### Searching crystals that contain tantalum for a target formation energy

This section searches 13 crystals that contain tantalum for a formation energy of -0.6423 eV/atom, with a tolerance of 0.1000 eV/atom. Each candidate is calculated in turn with PBEsol using GPAW. Earlier calculations provide the volume per atom for all candidates. These values are collected below.

```
candidate            volume per atom (Å³)
Ta4GeC3 (P-43m)                    15.952
TaNbSiC (Pmm2)                     14.224
ScTaSi2O8 (I-4m2)                  10.428
Ta4Nb2AsPC4 (Cm)                   13.889
Ta3Al3C5 (P6_3/mmc)                11.029
Ta2Nb (CdI2 type)                  18.161
TaAlO4 (I-4m2)                     11.529
Ta2NbIr (Heusler)                  16.392
MgTa2SiO8 (P2)                     10.188
TiTaGe4 (F222)                     15.689
TaNbMoP3 (Amm2)                    15.075
TiTaSi4 (Amm2)                     14.311
ScTaO4 (P2_1/c)                    11.822
```

Among crystals that contain tantalum, a larger volume per atom mostly goes with a higher formation energy, according to earlier results. The search makes use of this.

Starting with ScTaSi2O8, the formation energy is found to be -2.9904 eV/atom. This result is too low, so the next candidate has a larger volume per atom: TaNbMoP3, with 15.075 Å³. It gives -0.9594 eV/atom. A straight line through the last two results places the target at a volume per atom of about 15.801 Å³. Of the remaining candidates, TiTaGe4 comes closest with 15.689 Å³, and it gives -0.4208 eV/atom. Taken together with the rule that guided the search, the results so far place the volume per atom of the wanted crystal between 15.075 Å³ and 15.689 Å³. None of the untried candidates has a volume per atom in that interval, so the search ends here after three runs. The closest result was that of TiTaGe4, at -0.4208 eV/atom.